At what pressure does the density of La2ScAlO6 (P4/mmm) reach 6.266 g/cm³, within 0.010 g/cm³? Calculations with PBE in VASP answer this. We may pick from 0, 2, 4 and 8 GPa. No other setting can be run.

Run one is at 0 GPa. It yields 6.004 g/cm³. We know that pressure raises the density. The current value is too low. This points to 2 GPa as the next setting. The result is 6.073 g/cm³.

Next comes a linear estimate. The last two runs point to about 7.6 GPa. At 8 GPa, the closest setting, the result is 6.266 g/cm³. It meets the tolerance. In total the search took three runs.

Below, the same runs are shown as a table, from first to last.

```
pressure (GPa),density (g/cm³)
0,6.004
2,6.073
8,6.266
```